This section seeks the share of In replaced by Al at which ScInN2 (Cm) attains a lattice parameter c of 6.2474 Å, to within 0.0200 Å, using SevenNet-0 as implemented in SevenNet 0.13.0. Calculations are available only at 0, 33.3, 66.7 and 100 %, so the answer can be given only in terms of these settings.

A first calculation at 33.3 % gives a value of 6.4005 Å. This value is above the target, and to find out which way to proceed a second run is made at 100 %, which gives 6.1457 Å. A linear estimate based on the last two runs puts the target near 73 %. Since the closest setting available is 66.7 %, the run is made there, with a result of 6.2590 Å. The result is thus within the tolerance, which concludes the search after three runs.